Here the pressure serves as the setting to be tuned. The goal is a volume per atom of 39.1 Å³ for Cs2InCuI6 (Fm-3m), within 0.3 Å³, as calculated with PBE in VASP. The search is restricted to 0, 1, 2 and 4 GPa, since runs are possible at these settings alone.

The initial setting is 2 GPa. It gives 37.7 Å³.

It is known that pressure lowers the volume per atom. With the current value too low, this fixes the side on which the next setting lies. The run at 1 GPa gave 39.1 Å³. At 1 GPa, the value 39.1 Å³ lies within the tolerance. The search ends after two runs.